The workflow varies the pressure for Si5Ge (P3m1). It stops when the calculated change in volume per atom is within 0.2 % of −2.3 %. All runs use PET-MAD-S 1.6 in UPET 0.3.1. Calculations are restricted to the settings 1, 2, 3 and 4 GPa.

A first calculation is made at 4 GPa. It returns −4.2 %. An extreme setting was used first. Its result is too low. This leaves the settings on one side only. The workflow selects 2 GPa from them and obtains −2.2 %. The target of −2.3 % is reached within the tolerance. The search stops after two runs.